## Screening sheets that contain phosphorus by band gap

One at a time, 10 sheets that contain phosphorus are calculated with rev-vdW-DF2 in Quantum ESPRESSO 7.5 until one has a band gap of 0.80 eV, within 0.05 eV. The mean nearest-neighbour distance of every candidate is already known from earlier calculations. The values are these.

| candidate | form | mean nearest-neighbour distance (Å) |
|---|---|---|
| PbPTe3 | single layer | 2.610 |
| SrPbPI | parallel, Pb over I | 2.993 |
| Ti2PTe2 | single layer | 2.597 |
| BP | parallel, B over a hollow | 1.854 |
| CdPSe3 | single layer | 2.340 |
| GeP | 2 layers | 2.364 |
| AgBiP2Se6 | 2 layers | 2.350 |
| FePTe3 | single layer | 2.494 |
| Ge2PBr | 2 layers | 2.499 |
| GePbPBr | 2 layers | 2.648 |

For sheets that contain phosphorus, earlier results link a larger mean nearest-neighbour distance with a smaller band gap in most cases. That trend steers the choice of candidate. FePTe3 is calculated first and gives 0.00 eV. Too low. The next candidate should have a smaller mean nearest-neighbour distance, so BP (1.854 Å) is tried. It gives 0.78 eV. This is the crystal in question, and the search ends.